Control of transverse strain in LaAlO3 (cubic perovskite) by strain along [111] under uniaxial stress

At what strain along [111] under uniaxial stress does the transverse strain of LaAlO3 (cubic perovskite) reach -0.29 %, within 0.03 %? Calculations with SCAN in GPAW are used to answer this. Calculations are available only at -1.6, -0.8, +0.8 and +1.6 %.

We start at +0.8 %, which gives -0.15 %. Given that a crystal that is stretched in one direction usually shrinks across it and that the present value is too high, the next run uses +1.6 %. Its result is -0.29 %. The result lies within the tolerance, so the search stops here.